### Matching the minimum direct gap of AlGa3O6 (R3) to a goal through the strain along [1-100] under uniaxial stress

Using PBEsol in VASP, we look for the strain along [1-100] under uniaxial stress that brings the minimum direct gap of AlGa3O6 (R3) to 3.327 eV, with a tolerance of 0.009 eV. The available settings are limited to -2.4, -1.2, 0, +1.2 and +2.4 %.

Our first try is at 0 %, which gives 3.481 eV. That is too high, and a single run doesn't tell us which way to go, so a second run is made at −2.4 %. It gives 3.504 eV. We went in the wrong direction, so we turn around and calculate at +2.4 %. The result is 3.321 eV. This lies within the tolerance around the target of 3.327 eV, and the search stops after three runs. If we interpolate between the runs, the value would be exactly 3.327 eV at roughly +2.31 %.

The following table gathers every run described so far, listed in the order they were made.

```
strain (%)  minimum direct gap (eV)
0                             3.481
−2.4                          3.504
2.4                           3.321
```